**ZnS (zinc blende): finding the right pressure for a target elastic constant C12**

Looking for the pressure that puts the elastic constant C12 of ZnS (zinc blende) at 92 GPa to within 3 GPa, using PBEsol calculations in Quantum ESPRESSO 7.5. The available settings are limited to 0, 3, 6, 9 and 12 GPa, and the answer must be sought among these.

We started at 9 GPa and got 106 GPa. Above target. A second run at 6 GPa should show the direction. It gives 93 GPa. This falls within the tolerance of the target, and the search ends after two runs.